Which of 9 elemental crystals reaches an elastic constant C33 of 126.4 GPa, within 5.0 GPa? To answer this, I computed the elastic constant C33 of one candidate at a time with PET-OMAD-S in UPET 0.3.1. The mean nearest-neighbour distance of every candidate is known from earlier calculations and is given in the following table.

```
candidate,mean nearest-neighbour distance (Å)
Li (hcp),3.05
Sb (R-3m),2.93
Sn (P6/mmm),3.01
Se (P3_221),2.44
Sr (hcp),4.19
Al (hcp),2.82
Na (hcp),3.72
Te (P3_221),2.94
Ru (hcp),2.63
```

Within elemental crystals, earlier calculations show that the elastic constant C33 mostly moves against the mean nearest-neighbour distance, such that a larger mean nearest-neighbour distance means a lower elastic constant C33. The search followed this trend. I began with Na and found an elastic constant C33 of 15.8 GPa. This is too low, so I turned to a crystal with a smaller mean nearest-neighbour distance: Li, whose mean nearest-neighbour distance is 3.05 Å. It gave 26.6 GPa. The result lies below the target, which calls for a smaller mean nearest-neighbour distance. I took Al, at 2.82 Å, and its calculation gave 128.2 GPa. This agrees with 126.4 GPa within the tolerance, so no further candidates needed to be examined.